Which of the 11 crystals of space group P6_3mc has a band gap of 1.875 eV, within 0.200 eV? We calculate the band gap of one candidate after another with LDA in Quantum ESPRESSO 7.5. The calculations use crystal structures that had already been relaxed with another method, r2SCAN.

Each candidate's mean atomic mass is known already. These values are listed below.

| candidate | mean atomic mass (u) |
|---|---|
| CuSeCN | 42.1 |
| HfGeO4 | 52.5 |
| Ga2InN3 | 49.4 |
| Si2SnC3 | 35.2 |
| SiGeO4 | 27.5 |
| SiC | 20.0 |
| Si2GeC3 | 27.5 |
| WN | 98.9 |
| Si2PbC3 | 49.9 |
| Ga2InAs3 | 79.8 |
| ZnS | 48.7 |

Within crystals of space group P6_3mc, those with a higher mean atomic mass have in earlier results mostly shown a smaller band gap, so the mean atomic mass serves as a guide when choosing among the candidates. The first candidate is Ga2InN3, whose band gap comes out at 0.587 eV. The value is too low. A lower mean atomic mass should help, so we take Si2GeC3, whose mean atomic mass is 27.5 u, and obtain 1.698 eV. We have therefore found the crystal in question and can stop here.